**A search among crystals that contain magnesium for a given band gap**

Which of 15 crystals that contain magnesium reaches a band gap of 3.4 eV, within 0.1 eV? Each candidate is calculated in turn with PBEsol in VASP.

Earlier calculations give the mean nearest-neighbour distance of each candidate, as listed in the table below.

```
candidate                  mean nearest-neighbour distance (Å)
MgHfAl2O6 (I-42m)                                        1.910
Mg3Sb2 (Pn-3m)                                           2.862
Mg2ZnSnO4 (I4mm)                                         2.073
MgCd3Ag4 (Im-3m)                                         2.861
MgSnO3 (Pnma)                                            2.041
MgZrCdGeO6 (R3)                                          1.970
CaMgO4 (P2_1/c)                                          1.717
Mg4OsN4 (P-43m)                                          2.071
MgScGaO4 (R3m)                                           1.971
MgCu2GeSe4 (I-4)                                         2.410
Mg2SiGeP4 (I-4)                                          2.330
SrYMg4 (P6_3mc)                                          3.218
MgAgF3 (cubic perovskite)                                2.116
MgCd3Te2Se2 (P3m1)                                       2.690
Mg3Zn3Cd2Se8 (Cmm2)                                      2.511
```

Earlier results for crystals that contain magnesium show that those with a larger mean nearest-neighbour distance mostly have a smaller band gap. The choice of candidate follows this rule.

For SrYMg4, the first candidate, the band gap comes out as 0.0 eV.

Since the result is too low, Mg4OsN4 is taken next, with its smaller mean nearest-neighbour distance of 2.071 Å. It gives 0.0 eV.

The result is too low, which points to a smaller mean nearest-neighbour distance. The next candidate is therefore CaMgO4, with a mean nearest-neighbour distance of 1.717 Å, and it gives 3.4 eV.

This crystal matches the target, and the search ends here.